### Locating the wanted Young's modulus among crystals that contain antimony

Goal: a Young's modulus of 32 GPa, within 4 GPa, among 14 crystals that contain antimony. One candidate per run, calculated with MACE-MPA-0 in MACE. From earlier calculations, the candidates have the following values of volume per atom:

\begin{tabular}{lrr}
\hline
candidate & structure & volume per atom (Å³) \\
\hline
Ga3BiSbP & Cm & 27.210 \\
Mn2CuAuSb2 & Cm & 20.825 \\
Al4SbAs3 & Cm & 24.814 \\
AlIn2Sb3 & I-4m2 & 33.845 \\
SrIn2SbP & P6\_3mc & 30.966 \\
V2MnCoSb2 & R3m & 16.484 \\
Ga4Sb3As & P-43m & 28.285 \\
Mn3Fe3SbP2 & P-6 & 12.458 \\
TiSbTe2Se2 & Pm & 30.779 \\
TaSbO5 & Cc & 12.218 \\
Pd3Rh3Bi5Sb & Cm & 21.951 \\
AlGa3SbAs3 & Cm & 24.966 \\
TiAlIn2SbAs3 & Cm & 28.226 \\
AlGaInSb3 & Pmn2\_1 & 31.761 \\
\hline
\end{tabular}

For crystals that contain antimony, the Young's modulus is mostly lower where the volume per atom is larger, according to earlier results. The next candidate is chosen on this basis.

1. V2MnCoSb2 comes first and gives 109 GPa.
2. Too high. A candidate with a larger volume per atom is next, TiAlIn2SbAs3 (28.226 Å³), which gives 32 GPa.

With this crystal the target 32 GPa is met, and the search ends after two runs.